## Finding the share of Fe replaced by Pt at which FeNi (P4/mmm) reaches a target lattice parameter a

Target: a lattice parameter a of 2.56 Å for FeNi (P4/mmm), within 0.01 Å. Setting to vary: share of Fe replaced by Pt. Each value is calculated with MACE-MPA-0 in MACE 0.3.16. The available settings are 0, 25, 50, 75 and 100 %. No other values can be run.

Starting at 50 % gives 2.60 Å. That is above the target. A single run cannot tell the direction, so we also try 100 %. It gives 2.73 Å. Draw a straight line through the last two points. It hits the target near 35 %. The next run is at 25 % and gives 2.56 Å. Close enough. The search stops after three runs.